Goal for Cs2HgS2 (Pbam): find the share of S replaced by Te that gives a formation energy of -0.7626 eV/atom, to within 0.0070 eV/atom. Runs are done in GPAW at the PBEsol level. Calculations are limited to 0, 25, 50, 75 and 100 %.

Starting at 50 %, the calculation gives -0.8171 eV/atom.
Too low so far, and one run does not show which way to go. A second run at 25 % gives -0.8556 eV/atom.
Drawing a straight line through the two latest results points to roughly 85 %. At 75 %, the nearest setting, the value is -0.7856 eV/atom.
Straight-line estimate: 91 %. The run at 100 %, nearest to it, yields -0.7589 eV/atom.
That is within the tolerance of the target, so the search stops here.